This search asks which of 13 crystals that contain magnesium reaches a volume per atom of 15.1 Å³, with a tolerance of 0.8 Å³. The calculations use SevenNet-l3i5 in SevenNet 0.13.0 and treat the candidates one by one. To guide the search, we use the mean atomic mass, which is already known for every candidate and is listed in the following table.

<table>
<tr><th>candidate</th><th>structure</th><th>mean atomic mass (u)</th></tr>
<tr><td>MgH2</td><td>Pbcn</td><td>8.8</td></tr>
<tr><td>Sr4MgCdSi4O14</td><td>P-4</td><td>34.3</td></tr>
<tr><td>MgZn5O6</td><td>P31m</td><td>37.3</td></tr>
<tr><td>Mg5TeSe2S2</td><td>Imm2</td><td>47.1</td></tr>
<tr><td>MgCd2TeO6</td><td>Fm-3m</td><td>47.3</td></tr>
<tr><td>SrMgTeO</td><td>Cmcm</td><td>63.9</td></tr>
<tr><td>MgHg2Te2Se</td><td>I-4m2</td><td>126.6</td></tr>
<tr><td>MgCd2Se3</td><td>P6_3mc</td><td>81.0</td></tr>
<tr><td>Mg8ZnCdO10</td><td>R-3m</td><td>26.6</td></tr>
<tr><td>MgTiO3</td><td>P4mm</td><td>24.0</td></tr>
<tr><td>MgTeH2O5</td><td>C2/c</td><td>26.0</td></tr>
<tr><td>Na4MgTe2Cl2</td><td>I4/mmm</td><td>49.2</td></tr>
<tr><td>MgZnSi2O6</td><td>P2/m</td><td>24.2</td></tr>
</table>

To choose among the candidates, we rely on earlier results for crystals that contain magnesium. In those, a higher mean atomic mass has mostly been accompanied by a larger volume per atom.

To get started, we calculate MgH2 and obtain 10.0 Å³.

Since the result is too low, the next candidate should have a higher mean atomic mass. Mg8ZnCdO10, at 26.6 u, gives 10.1 Å³.

This is too low, so we next try a crystal with a higher mean atomic mass: Mg5TeSe2S2, whose mean atomic mass is 47.1 u. It gives 26.5 Å³.

A linear estimate from the last two results gives a mean atomic mass of about 32.9 u. The closest remaining candidate is Sr4MgCdSi4O14, at 34.3 u. The result is 14.8 Å³.

So this is the crystal we were looking for, with a result close enough to 15.1 Å³. The search took four runs.